Locating a crystal with a specified volume per atom among crystals that contain vanadium

Target: a volume per atom of 14.59 Å³, within 0.20 Å³, among 13 crystals that contain vanadium. Candidates are calculated sequentially with r2SCAN in VASP 6.6.1.

The candidates, with their known values of mean atomic mass, are as follows.

```
candidate   structure  mean atomic mass (u)
VMnCuF6        P4_2nm                    31
V2CdO6          Fm-3m                    34
V2B3             Cmcm                    27
VRu3       Cu3Au type                    89
LaVO3            R-3c                    48
VPt2             Immm                   147
V4C3N           Pm-3m                    32
TaVNi6           Pmm2                    73
TaVGe4         Pmc2_1                    87
TaNbVC3          P3m1                    60
Hf3VC2N2          R3m                    80
V2RuMo        Heusler                    75
V3Pt4          I4/mmm                   133
```

Earlier results for crystals that contain vanadium show that those with a higher mean atomic mass mostly have a larger volume per atom, and this guides the choice of the next candidate.

1. For the first candidate, VMnCuF6, the result is 12.42 Å³.
2. Since the value is too low, TaVNi6 is tried next because of its higher mean atomic mass of 73 u. Its result is 11.48 Å³.
3. The rule of thumb fails for TaVNi6, whose result lies further from the target. The mean atomic mass alone does not decide the outcome, and the search carries on. Since the value is too low, VPt2 is tried next because of its higher mean atomic mass of 147 u. Its result is 14.44 Å³.

That matches the target within the tolerance, and the search stops.